# Selection of films that contain aluminium by electron affinity

Among 11 films that contain aluminium, a crystal with an electron affinity of 3.83 eV within 0.09 eV is sought. The electron affinity is obtained for one candidate after another from PBEsol calculations in VASP. For each candidate, the band gap is already known from previous calculations and is listed below.

<table>
<tr><th>candidate</th><th>crystal structure</th><th>film</th><th>band gap (eV)</th></tr>
<tr><td>LiAlBr4(100)</td><td>Cmmm</td><td>8.4 Å</td><td>1.477</td></tr>
<tr><td>LiAlO2(001)</td><td>P4_12_12</td><td>7.8 Å</td><td>3.755</td></tr>
<tr><td>AlGaInBiSb4(100)</td><td>I-4</td><td>12.8 Å</td><td>0.570</td></tr>
<tr><td>ScAlMgO4(11-20)</td><td>R3m</td><td>6.5 Å</td><td>3.688</td></tr>
<tr><td>AlAgO2(11-20)</td><td>P6_3/mmc</td><td>5.8 Å</td><td>1.559</td></tr>
<tr><td>Al2InAs3(100)</td><td>I-4m2</td><td>6.2 Å</td><td>0.166</td></tr>
<tr><td>AlN(110)</td><td>zinc blende</td><td>18.6 Å</td><td>2.740</td></tr>
<tr><td>AlBN2(010)</td><td>Pmc2_1</td><td>5.0 Å</td><td>1.931</td></tr>
<tr><td>Sc5Al5In10As4N16(010)</td><td>–</td><td>8 Å, As at the surface</td><td>1.048</td></tr>
<tr><td>AlIn3P4(11-20)</td><td>P3m1</td><td>4.1 Å</td><td>2.004</td></tr>
<tr><td>Al2GaAs2P(11-20)</td><td>P3m1</td><td>7.9 Å</td><td>1.055</td></tr>
</table>

For films that contain aluminium, earlier results indicate that the electron affinity is mostly smaller where the band gap is larger. This trend is used to select the next candidate.

The first candidate is LiAlBr4(100), whose electron affinity comes out as 4.70 eV.

The result lies above the target, so AlN(110) is taken next because of its larger band gap of 2.740 eV. It gives 2.98 eV.

A linear estimate from the last two results places the target near a band gap of 2.116 eV. The closest remaining candidate is AlIn3P4(11-20), at 2.004 eV. Its result is 3.70 eV.

From a straight line through the previous two results, the target should lie at a band gap of about 1.871 eV. The nearest remaining crystal, AlBN2(010) at 1.931 eV, gives 3.30 eV.

The result for AlBN2(010) moved away from the target, contrary to the rule of thumb. This indicates that the band gap is not the sole factor. The search continues. To raise the result, the next crystal has a smaller band gap: AlAgO2(11-20), at 1.559 eV. Its calculation gives 3.81 eV.

This crystal matches the target of 3.83 eV within the tolerance. The search ends after five runs.